The aim is to find the pressure that brings the Young's modulus of VZn3 (Cu3Au type) to 178.9 GPa with a tolerance of 2.0 GPa. Calculations are carried out at the PET-OMAD-S level in UPET. No settings other than 0, 2, 4 and 8 GPa were included in the calculations.

The first calculation, at 0 GPa, gives 175.2 GPa. Because the first run, performed at the limiting setting, fell short of the target, the search is confined to one side, and 4 GPa is evaluated next, yielding 186.5 GPa. A straight line through the last two runs reaches the target at approximately 1.3 GPa. The nearest available setting, 2 GPa, gives 180.2 GPa. Agreement with 178.9 GPa is thus achieved within the tolerance, concluding the search after three runs.